# Tuning the band gap of BaZrO3 (cubic perovskite) through the strain along [001] under uniaxial stress

The aim of this part of the work was to locate the strain along [001] under uniaxial stress for which the band gap of BaZrO3 (cubic perovskite) equals 2.99 eV within a tolerance of 0.01 eV. The calculations were carried out with PBEsol in SIESTA. The crystal structures used in these calculations had been relaxed beforehand with r2SCAN. Since runs are possible only at 0, +0.75, +1.5 and +2.25 %, the answer is restricted to these values.

Starting at +2.25 %, we obtain 2.93 eV. With the first run at the edge of the range giving too low a value, the search could continue in one direction only, and the run at +1.5 % then gave 2.96 eV.

From a linear estimate through the previous two runs, the target should lie at about +0.75 %. The closest setting that can be used is +0.75 %, and it gives 2.99 eV. This value lies within the tolerance, so the search was complete after three runs.